Among 14 crystals of three elements, one is sought whose Young's modulus equals 161.62 GPa within 20.00 GPa. The candidates are calculated one after the other with PBEsol in SIESTA. The volume per atom of each candidate is known from earlier calculations and is listed below.

```
candidate     structure  volume per atom (Å³)
TiVC2            P4/mmm                 9.345
Re3MoO12          Im-3m                13.332
ZrAlAu     half-Heusler                20.426
Al2SbAs           P-4m2                26.334
CrWO6            P4/mmm                12.735
Si4Ge3C           P-43m                18.185
B4P3N             P-43m                10.162
GeSnS4              I-4                25.462
ScH2Cl           P6/mmm                12.982
TiSiO4            F-43m                20.715
Cd8TeSe7           P3m1                29.445
Li3TlTe3          Pm-3m                30.308
ZrTaC2           P4/mmm                11.760
Mg3BN3           P4/mmm                10.872
```

Among crystals of three elements, the Young's modulus has in earlier results mostly fallen as the volume per atom rises, and the search is guided accordingly.

Starting with B4P3N, the calculated Young's modulus is 413.13 GPa. The result lies above the target. The next choice is therefore ZrAlAu, whose volume per atom of 20.426 Å³ is larger. Its result is 152.31 GPa. The result matches the target of 161.62 GPa within the tolerance, so this crystal is the one looked for, found after two runs.